Here we have 10 single layers. We want one whose electron affinity is 5.104 eV, give or take 0.040 eV. The runs use AM05 in Quantum ESPRESSO 7.5, one candidate at a time. The atomic positions and cells had been relaxed with PBEsol before these runs. Below is the band gap of each candidate, as found in earlier calculations.

| candidate | band gap (eV) |
|---|---|
| BiSb3Te6 | 0.8 |
| Zr3Cl4F2 | 1.1 |
| HfS2 | 1.2 |
| HfSnS4 | 0.3 |
| ZrSe2 | 0.4 |
| Sc2Sb2Te3S3 | 0.8 |
| SnSe2 | 0.8 |
| BiSb3Se6 | 0.6 |
| PtSnSe4 | 0.8 |
| BiSb3S6 | 0.7 |

For single layers, earlier results link band gap and electron affinity. Where the band gap is larger, the electron affinity is mostly smaller. This helps us pick candidates.

The first candidate is Zr3Cl4F2. Its electron affinity comes out as 2.863 eV.

The value is below the target. Next comes ZrSe2, whose band gap is smaller at 0.4 eV. The result is 5.144 eV.

This crystal meets the target of 5.104 eV. The search ends after two runs.